### Crystals of space group I4/m: selection by minimum direct gap

The task is to find, among 12 crystals of space group I4/m, one with a minimum direct gap of 2.42 eV to within 0.10 eV. Candidates are calculated one by one with PBEsol in the unnamed code. For each candidate, the formation energy has already been calculated. The values are as follows.

| candidate | formation energy (eV/atom) |
|---|---|
| Sr2TiSnO6 | −2.7814 |
| Sr2CaMoO6 | −2.7583 |
| ZrTiPb2O6 | −2.4404 |
| Ba2HfPbO6 | −2.6055 |
| Sc4AlN5 | −1.8503 |
| Sr2ZrPbO6 | −2.5688 |
| Ca2ZnWO6 | −2.4997 |
| Sc4InN5 | −1.5937 |
| ZrO2 | −3.3710 |
| Sr2HfSnO6 | −2.8796 |
| Ba4MgO5 | −2.4617 |
| Sc4GaN5 | −1.6427 |

In earlier results for crystals of space group I4/m, those with a higher formation energy have mostly shown a smaller minimum direct gap. The search makes use of this.

The search begins with ZrTiPb2O6, which gives 2.23 eV.

The result falls short of the target. The next candidate is therefore Sr2ZrPbO6, whose formation energy is lower at −2.5688 eV/atom, and it yields 2.41 eV.

This crystal meets the target within the tolerance and is the one sought, found after two runs.